Here the task is to find the strain along [100] under uniaxial stress that brings the volume per atom of Zn2CdHg2Te5 (Imm2) to 31.77 Å³, with a tolerance of 0.01 Å³. The runs are done with Stillinger-Weber in LAMMPS. I can only run the calculation at 0, +0.75, +1.5 and +2.25 %, so I will restrict the search to these settings.

The first run, at +1.5 %, gives 31.68 Å³. The current result is too low. I use the fact that stretching a crystal usually gives it more volume, so +2.25 % is the natural next step. It gives 31.77 Å³. This is near enough to 31.77 Å³, and the search is finished.